## Target volume per atom of Nb2Cr2CN (P4mm): search over strain along [100] under uniaxial stress

The volume per atom of Nb2Cr2CN (P4mm) is to reach 11.54 Å³, within 0.02 Å³, by choice of the strain along [100] under uniaxial stress. Runs use PBE in CP2K 2026.2. The settings open to calculation are -3, -1.5, 0, +1.5 and +3 %, and no others.

At −1.5 % the result is 11.32 Å³. The value so far is too low. Since stretching a crystal usually gives it more volume, the next run uses +1.5 %, which gives 11.48 Å³. The last two runs, joined by a straight line, put the target at about +2.6 %. The run at +3 %, nearest available, gives 11.55 Å³. That is close enough to the target, so the search stops here.